Using PBEsol in VASP 6.6.1, the pressure was adjusted from run to run to bring the lattice parameter a of Nb2AsNO (P2/m) to 5.2284 Å, within 0.0070 Å. The available settings are limited to 0, 2, 4 and 6 GPa.

A first calculation at 0 GPa returns 5.3181 Å.

The current value is too high, and pressure usually shortens the lattice parameters. The search therefore continued with 4 GPa, which produced 5.2265 Å.

This is within the tolerance of the target, so the search ends here.